The density of crystals that contain zinc: a search for a target value

The task is to find, among 11 crystals that contain zinc, one whose density equals 5.78 g/cm³ within 0.20 g/cm³. Calculations with PBE in SIESTA are done one candidate at a time. For every candidate, the mean atomic mass is already known. The table lists it.

| candidate | mean atomic mass (u) |
|---|---|
| ZrZn2GeO6 (R3) | 39 |
| ZnBi3N (Pm-3m) | 141 |
| ZnInNiSn (P3m1) | 89 |
| Zn3CS (P3m1) | 48 |
| MgZnGe2O6 (Cm) | 33 |
| Zn4TeS3 (P-43m) | 61 |
| Zn4AuPd2Pt (Pmmm) | 108 |
| YZn (CsCl type) | 77 |
| Zn2TeSe (P4/mmm) | 84 |
| Zn2CuAuGe2 (R3m) | 89 |
| Zn4CdSeS4 (Cm) | 58 |

We draw on earlier results for crystals that contain zinc. In these, a higher mean atomic mass usually comes with a higher density. The search is guided accordingly.

The first candidate is Zn4TeS3. Its density comes out as 4.55 g/cm³. The value is too low. A higher mean atomic mass is called for, so YZn comes next (77 u). The result is 5.69 g/cm³. With 5.69 g/cm³ for YZn, the target is met. The search is finished after two runs.